Problem: find the biaxial strain in the (001) plane for which the mean nearest-neighbour distance of YGaN2 (P-4m2) equals 2.069 Å within a tolerance of 0.001 Å. Calculations use r2SCAN in GPAW. Consider only -3, -2, -1 and 0 %, since runs at any other setting are not possible here.

The first run, at 0 %, gives 2.080 Å.

The value so far is too high. Since stretching a crystal usually moves its atoms apart, the next setting is -1 %. It gives 2.074 Å.

A straight line through the last two runs reaches the target at about -1.8 %. The nearest available setting is -2 %, which gives 2.068 Å.

The tolerance is satisfied, and the search is complete.

The complete sequence of runs is summarized below.

```
strain (%)  mean nearest-neighbour distance (Å)
0                                         2.080
-1                                        2.074
-2                                        2.068
```